At which thickness of a hydrogen-capped film with (110) faces does the ionisation energy of SiC (zinc blende) come to 5.24 eV, within 0.01 eV? Runs with PBE in GPAW were made to find out. Runs were possible only at the following settings: 4.6, 7.7, 10.8 and 13.9 Å.

The run at 10.8 Å came first and gave 5.07 eV. The value was too low. With only one run, the direction was unknown, so a second run followed at 13.9 Å, giving 5.06 eV. The step had led away from the target, and a run on the other side at 4.6 Å gave 5.24 eV. With this the target was reached within the tolerance. The search took three runs in total.